### Selecting from films with (001) faces a crystal with a required electron affinity

Out of 11 films with (001) faces, I looked for one with an electron affinity of 4.783 eV, within 0.200 eV. Each candidate was calculated in turn using LDA in SIESTA. Before these calculations, the structures were relaxed using a different method, PBEsol.

For each of the candidates, the band gap is known from previous calculations. These values are given below.

```
candidate     crystal structure              film  band gap (eV)
BiS2(001)                  C2/m            13.2 Å          0.984
KF(001)               rock salt            21.2 Å          5.787
CrO2(001)              P4_2/mnm             5.8 Å          0.465
SiGe(001)                  C2/c  11.1 Å, H-capped          1.136
Ta3N5(001)                 Cmcm            15.4 Å          1.064
Ag2CO3(001)              P2_1/m            14.8 Å          0.794
NaBH4(001)             P4_2/nmc            14.5 Å          5.923
MgTa2O6(001)           P4_2/mnm            13.8 Å          2.540
ZnWO4(001)                 P2/c             7.4 Å          2.023
MgGeO3(001)                C2/m             6.2 Å          2.813
Al4SiO8(001)               C2/m            14.8 Å          2.504
```

Among films with (001) faces, previous results show that the electron affinity is mostly smaller where the band gap is larger, so the choice was guided by the band gap.

First, ZnWO4(001) was calculated, and the result is 5.674 eV. Since the result is too high, I moved to MgGeO3(001), whose band gap is larger at 2.813 eV, and this gives 4.417 eV. Based on a straight line through the last two results, the band gap needed is about 2.583 eV. The closest remaining candidate is MgTa2O6(001) (2.540 eV), giving 5.023 eV. The closest result obtained was 5.023 eV, for MgTa2O6(001). According to the trend in the results and the guiding rule, a band gap between 2.540 eV and 2.813 eV would be needed, but no candidate left to try had a value in that range, and so the search was brought to an end at this point.